### FePd (P4/mmm): adjusting thickness of a film with (110) faces to reach a given work function

The aim is to find the thickness of a film with (110) faces at which FePd (P4/mmm) has a work function of 4.504 eV to within 0.007 eV, using PBE in VASP. Calculations can only be run at the following settings: 3.8, 7.7, 11.5 and 15.3 Å.

The run at 11.5 Å comes out at 4.532 eV.
That is too high, and one run does not show which way to go, so we tried 3.8 Å next, which gives 4.651 eV.
That step went the wrong way, so we tried 15.3 Å, on the other side, which gives 4.503 eV.
Close enough to 4.504 eV, so the search is complete.